The question here is at which biaxial strain in the (100) plane the density of RbYCdN2 (P222) comes to 4.53 g/cm³, to within 0.02 g/cm³. Calculations with PBEsol in VASP are used to find it. Calculations can be run only at the settings -2.4, -1.2, 0, +1.2 and +2.4 %.

Our starting point is +1.2 %. There the result is 4.24 g/cm³. The result is too low. Physics helps with the next choice here: stretching a crystal usually lowers its density. Following this, we move to 0 %, which gives 4.34 g/cm³. Fitting a straight line to the last two points, we expect the target at roughly -2.3 %. The closest available choice, -2.4 %, yields 4.54 g/cm³. With this, the target of 4.53 g/cm³ is met within the tolerance, and we stop.